The question here is at which strain along [001] under uniaxial stress the mean nearest-neighbour distance of BaAl4 (I4/mmm) reaches 2.8821 Å, to within 0.0006 Å. We answer it with PET-OMat-S calculations in UPET. Any answer must be taken from the settings that can actually be run, which are -1.5, -0.75, 0, +0.75 and +1.5 %.

Starting at 0 %, the result is 2.8803 Å. As stretching a crystal usually moves its atoms apart, and the result so far is too low, +0.75 % is tried next. It yields 2.8817 Å. That is close enough to the target of 2.8821 Å, and the search stops after two runs.